A search over biaxial strain in the (111) plane for a target strain normal to the plane in Ru (fcc)

We want to find the biaxial strain in the (111) plane at which Ru (fcc) has a strain normal to the plane of 0.36 %, to within 0.04 %. The calculations are done with EAM in LAMMPS. No settings other than -1, -0.5, +0.5 and +1 % can be used for a run.

At -0.5 %, the first calculation gives 0.24 %.

Known from physics: a crystal that is stretched in a plane usually gets thinner across it. With the current value too low, the search moves to -1 % and obtains 0.35 %.

This lies within the tolerance around the target of 0.36 %, so the search ends after two runs.